The question addressed here is which of 14 crystals that contain bromine has a mean nearest-neighbour distance of 3.1735 Å, within 0.0300 Å. The mean nearest-neighbour distance is calculated with PBEsol in VASP, one candidate at a time. The known mean atomic masses of the candidates are listed in the table below.

| candidate | mean atomic mass (u) |
|---|---|
| Ni2PBr (P-4m2) | 57.07 |
| K2PtBr6 (P4/mnc) | 83.63 |
| Rb2SnBrCl5 (I4mm) | 60.76 |
| Cs2Ge2Br3Cl3 (Cm) | 75.71 |
| In2BrCl (R-3m) | 86.25 |
| Cs4LiCoBr8 (P4/mmm) | 88.34 |
| Na2BrCl (Amm2) | 40.33 |
| RbPbI2Br (Pmmm) | 125.27 |
| SrCaAsBr (P4/mmm) | 70.63 |
| Cs3RbPb4Br12 (Im-3m) | 113.59 |
| Ca4IBr7 (Cm) | 70.55 |
| CsAg2IBrCl (Amm2) | 98.48 |
| KYBr2Cl2 (R3m) | 59.79 |
| LiBr (zinc blende) | 43.42 |

For crystals that contain bromine, earlier results indicate that the mean nearest-neighbour distance is mostly larger where the mean atomic mass is higher. The choice of the next candidate follows this.

The search begins with Rb2SnBrCl5, which gives 2.7214 Å.

As the value falls short of the target, the next candidate is chosen with a higher mean atomic mass. This is CsAg2IBrCl (98.48 u), which yields 2.7879 Å.

With the value too low, RbPbI2Br is chosen next for its higher mean atomic mass of 125.27 u. Its result is 3.2606 Å.

A straight line through the last two results puts the target at a mean atomic mass of about 120.33 u. Cs3RbPb4Br12 comes nearest among those left, at 113.59 u. It gives 3.1769 Å.

The search is complete, since this crystal meets the target, 3.1735 Å.